One at a time, 13 crystals that contain scandium are calculated with PET-OMat-S in UPET 0.3.1 until one reaches an elastic constant C11 of 155.09 GPa, within 10.00 GPa.

Earlier calculations give the mean nearest-neighbour distance of each candidate:

<table>
<tr><th>candidate</th><th>structure</th><th>mean nearest-neighbour distance (Å)</th></tr>
<tr><td>Sc2Ni2SnTe</td><td>R3m</td><td>2.6164</td></tr>
<tr><td>Sc2Ga2InN5</td><td>R3m</td><td>2.2134</td></tr>
<tr><td>ScAl2InN4</td><td>P3m1</td><td>1.9736</td></tr>
<tr><td>ScAgSe2</td><td>P4/mmm</td><td>2.7741</td></tr>
<tr><td>Y4ScAs5</td><td>I4/m</td><td>2.8421</td></tr>
<tr><td>Sc5C3N</td><td>P6_3mc</td><td>2.1490</td></tr>
<tr><td>ScZrPd4</td><td>F-43m</td><td>2.7982</td></tr>
<tr><td>ScV2N2Cl</td><td>P-6m2</td><td>2.0880</td></tr>
<tr><td>ScAl5N6</td><td>P3m1</td><td>1.9210</td></tr>
<tr><td>ScAlCdAg</td><td>F-43m</td><td>2.9240</td></tr>
<tr><td>Sc3TlC</td><td>Pm-3m</td><td>2.4666</td></tr>
<tr><td>ScPtSb</td><td>half-Heusler</td><td>2.7670</td></tr>
<tr><td>ScAlIn2As4</td><td>P3m1</td><td>2.5954</td></tr>
</table>

Within crystals that contain scandium, earlier results indicate that the elastic constant C11 is mostly lower where the mean nearest-neighbour distance is larger. This guides which candidate comes next.

1. For ScAl2InN4, the first candidate, the elastic constant C11 comes out as 255.27 GPa.
2. Too high, so the search moves to a larger mean nearest-neighbour distance and takes Sc3TlC (2.4666 Å), which yields 202.33 GPa.
3. The last two results, joined by a straight line, place the target at a mean nearest-neighbour distance of about 2.9065 Å. ScAlCdAg, at 2.9240 Å, is nearest and gives 84.73 GPa.
4. By a linear estimate from the last two results, the target lies near a mean nearest-neighbour distance of 2.6503 Å. The closest candidate left is Sc2Ni2SnTe (2.6164 Å), which yields 165.53 GPa.
5. A larger mean nearest-neighbour distance should lower the result, so ScPtSb (2.7670 Å) follows and gives 162.54 GPa.

That matches the target of 155.09 GPa, so this is the crystal sought. The search ends after five runs.